### Solving for strain along [100] under uniaxial stress at a prescribed density of VMnN (I4_1md)

Target: a density of 6.36 g/cm³ within 0.01 g/cm³ for VMnN (I4_1md). Variable: strain along [100] under uniaxial stress. Calculations: CHGNet 0.3.0, the chgnet package. The admissible settings are 0, +1.5, +3 and +4.5 %, and no others.

First result, at 0 %, is 6.41 g/cm³. The value is too high. Given that stretching a crystal usually lowers its density, the appropriate next setting is +1.5 %. The run with +1.5 % gives 6.40 g/cm³. The step helped but fell short. Going further, to +3 %, gives 6.34 g/cm³. No setting meets the target. The neighbouring settings +1.5 % and +3 % give results on either side of 6.36 g/cm³, but neither lies within the tolerance. The closer is +3 %, with 6.34 g/cm³. Linear interpolation between the two results reaches the target at about +2.5 %.